## Density of Sb (Pm-3m) as a function of pressure

The question is which pressure brings the density of Sb (Pm-3m) to 7.127 g/cm³, within 0.020 g/cm³. It is answered with PBE in GPAW 26.7.0. The data set covers 0, 1, 2 and 3 GPa and no other settings.

We start at 0 GPa. This gives 6.768 g/cm³.
The last value was too low. It is known that pressure raises the density. The next run therefore uses 2 GPa, and the result is 7.006 g/cm³.
The last two runs give a linear estimate of about 3.0 GPa. The next run is at 3 GPa, the nearest available setting. It gives 7.117 g/cm³.
The result is within the tolerance, so no further run is needed.